The question is at what biaxial strain in the (100) plane the density of SbSBr (Pnma) equals 4.831 g/cm³, give or take 0.010 g/cm³. Each run is a PBE+D3(BJ) calculation in VASP. Calculations can be done at -1.2, 0, +1.2 and +2.4 % and at no other setting.

We start at 0 % and get 4.965 g/cm³.

So far the result is too high. We know that stretching a crystal usually lowers its density. That points to +1.2 %, which gives 4.896 g/cm³.

The last two runs, joined by a straight line, point to about +2.3 %. So the next run is at +2.4 %, the nearest setting available, and it gives 4.832 g/cm³.

That matches 4.831 g/cm³ within the tolerance, so no more runs are needed.

Below is a summary of the runs, in the sequence they were carried out.

| strain (%) | density (g/cm³) |
|---|---|
| 0 | 4.965 |
| 1.2 | 4.896 |
| 2.4 | 4.832 |